### Finding the share of Sn replaced by Si that gives K2SnO3 (Pnma) a chosen lattice parameter b

In this search, the setting that changes is the share of Sn replaced by Si, and the goal is a lattice parameter b of 10.36 Å for K2SnO3 (Pnma), within 0.03 Å. All runs use PBEsol in VASP 6.6.1. It helps to keep in mind that the calculations cover just 0, 25, 50, 75 and 100 %, and nothing beyond these settings.

We begin at 50 %, which gives 9.98 Å. The value is below the target, but from one run we cannot yet tell which way the setting should change. A second run at 100 % gives 9.75 Å. The last step went the wrong way, so the next run is at 0 %, on the other side. It gives 10.36 Å. The value now falls within the accepted range around the target, so the search is complete after three runs.